# Screening point defects in crystals that contain oxygen for a target maximum gap near the Fermi level

Which of 9 point defects in crystals that contain oxygen has a maximum gap near the Fermi level of 0.603 eV, within 0.100 eV? Calculations with PBEsol in SIESTA 5.4.2 are run for one candidate at a time.

Previous calculations have determined the distance to the site's neighbours of all candidates. The table gives these results.

| candidate | crystal structure | defect | mean distance to neighbours (Å) |
|---|---|---|---|
| K2Ge2Pb2O7 | P-3 | Ba-doped, cell of 39 atoms | 2.690 |
| Ta2O5 | Pmmn | 5% N | 1.972 |
| ScTaO4 | I-4m2 | 5% F | 2.227 |
| ZrSnO4 | Cmmm | Sb-doped, cell of 24 atoms | 2.139 |
| Ba2LaNbO6 | C2/m | F-doped, cell of 30 atoms | 2.256 |
| Si3Bi2O9 | P6_3/m | S-doped, cell of 28 atoms | 2.133 |
| Ba3Zr2O7 | I4/mmm | 14.3% Cl | 2.634 |
| In2O3 | R-3c | 12.5% Sn | 2.158 |
| MgZnO2 | P3m1 | Al-doped, cell of 36 atoms | 1.826 |

The choice among candidates rests on a trend seen earlier for point defects in crystals that contain oxygen. There, a larger maximum gap near the Fermi level mostly accompanies a larger distance to the site's neighbours. For the first candidate, Sb-doped ZrSnO4, the maximum gap near the Fermi level is 1.020 eV. The target lies below this value. The next crystal should have a smaller distance to the site's neighbours, and Ta2O5 with 5% N, at 1.972 Å, is chosen. Its result is 0.559 eV. This is the crystal that was looked for. No further candidate needs to be examined.